# Looking through crystals of two elements for the right Debye temperature

The task is to pick out, from 12 crystals of two elements, one with a Debye temperature of 224.1 K within 20.0 K. The candidates are calculated singly with MACE-MPA-0+D3(BJ) in MACE. Earlier calculations already give the mean nearest-neighbour distance of each candidate, listed below.

```
candidate	mean nearest-neighbour distance (Å)
Sn3N4 (P6_3/m)	2.036
HfO2 (P2_1/c)	2.073
HfO2 (Pca2_1)	2.068
ZnTe (P6_222)	2.675
AlN (wurtzite)	1.890
CsF (rock salt)	3.014
NbN (I4_1md)	2.218
ZnO (wurtzite)	1.989
AlAs (zinc blende)	2.454
Bi3Sb5 (R3m)	2.955
HgSe (wurtzite)	2.681
GaP (wurtzite)	2.361
```

Among crystals of two elements, a larger mean nearest-neighbour distance has mostly gone with a lower Debye temperature in earlier results, so that is our guide here.

1. Our first calculation, for Sn3N4, gives 327.0 K.
2. Too high. Going to a larger mean nearest-neighbour distance, we tried NbN (2.218 Å) and got 702.8 K.
3. The rule of thumb did not hold for NbN, whose result is further from the target. Other factors besides the mean nearest-neighbour distance play a part, so we keep going. To bring the value down to the target, we chose a crystal with a larger mean nearest-neighbour distance, namely Bi3Sb5 at 2.955 Å. The result is 123.8 K.
4. The value is too low, so we went for HgSe, which has a smaller mean nearest-neighbour distance of 2.681 Å. It gives 120.8 K.
5. Contrary to the rule of thumb, HgSe took us further from the target. Clearly the mean nearest-neighbour distance doesn't decide everything, and the search goes on. Since we fell short, the next candidate is AlAs, whose mean nearest-neighbour distance is smaller at 2.454 Å. It comes out at 362.7 K.
6. Drawing a straight line through the two latest results, the target should sit at a mean nearest-neighbour distance of roughly 2.584 Å. Among those left, ZnTe is nearest at 2.675 Å. Its result is 233.2 K.

With that, we have found the crystal we wanted, and no further candidates need checking.